Mg2SeS (R3m): determination of the thickness of a film with (11-20) faces that yields a specified electron affinity

The target is an electron affinity of 3.54 eV ± 0.01 eV for Mg2SeS (R3m). The thickness of a film with (11-20) faces is varied, and each setting is evaluated with LDA in VASP. Only the settings 6.1, 10.1, 14.2 and 18.2 Å can be used for the runs.

An initial calculation at 18.2 Å resulted in 3.62 eV. The first run was made at the extreme end of the available settings, and its result was too high. Only settings on one side therefore remain, and 14.2 Å was taken next. It gave 3.59 eV. The last step went in the right direction but not far enough, so the next run was made further on, at 10.1 Å. It gave 3.54 eV. With this result inside the tolerance, the search was concluded after three runs.

The following table collects every run described in this section, ordered as they were made.

```
thickness (Å)  electron affinity (eV)
18.2                             3.62
14.2                             3.59
10.1                             3.54
```